# Lattice parameter c of ZnPt (P4/mmm) as a function of pressure

We search for the pressure that brings the lattice parameter c of ZnPt (P4/mmm) to 3.426 Å ± 0.003 Å, using PBEsol in GPAW 26.7.0. Calculations are available only at 0, 2.5, 5 and 7.5 GPa.

The first run, at 0 GPa, gives 3.461 Å. The value so far is too high. Since pressure usually shortens the lattice parameters, the next run uses 2.5 GPa, which gives 3.443 Å. By a linear estimate, the target lies at about 4.9 GPa. The next run uses 5 GPa, the nearest available, and gives 3.426 Å. This meets the target within the tolerance, which ends the search.